Strain along [001] under uniaxial stress and the uniaxial stress of Sn2SeS (Pmm2): locating a target value

The task is to find the strain along [001] under uniaxial stress at which Sn2SeS (Pmm2) has a uniaxial stress of −0.60 GPa. A deviation of 0.06 GPa is allowed. Each run is a calculation with PBE, done in CP2K 2026.2. A calculation is possible at -1.5, -0.75, +0.75 and +1.5 %, but at no other setting.

Start with −0.75 %. The calculation returns −0.30 GPa. We have a value that is too high. It is known that more stretching needs more tensile stress. This points to −1.5 % as the next setting. That run gives −0.64 GPa. That is within the tolerance, and no further run is needed. Between the runs, interpolation puts the exact value of −0.60 GPa at about −1.412 %.